At which pressure does the density of Mo (bcc) reach 10.50 g/cm³, within 0.02 g/cm³? Calculations with MACE-MPA-0 in MACE answer this. Only the values 0, 5, 10 and 15 GPa can be sampled in the calculations.

The starting point is 0 GPa. It gives 10.18 g/cm³. The value so far is too low. We know that pressure raises the density. The next run therefore used 10 GPa. It gave 10.49 g/cm³. This result lies close enough to the target of 10.50 g/cm³. The search stops after two runs.